## On the pressure required for a target volume per atom in Sc3AlGa2N6 (Cm)

This section determines the pressure at which the volume per atom of Sc3AlGa2N6 (Cm) reaches 12.212 Å³, within 0.070 Å³. The answer is obtained from PBE calculations in the unnamed plane-wave code. The available runs are restricted to the settings 0, 4, 8, 12 and 16 GPa.

The first run, at 0 GPa, gives 12.749 Å³. It is known that pressure lowers the volume per atom. With the present value too high, the appropriate next setting is 8 GPa, and it gives 11.941 Å³. The last two results, joined by a straight line, reach the target at roughly 5.3 GPa. At 4 GPa, the nearest available setting, the result is 12.251 Å³. The result agrees with the target of 12.212 Å³ within the tolerance, so no further run is needed.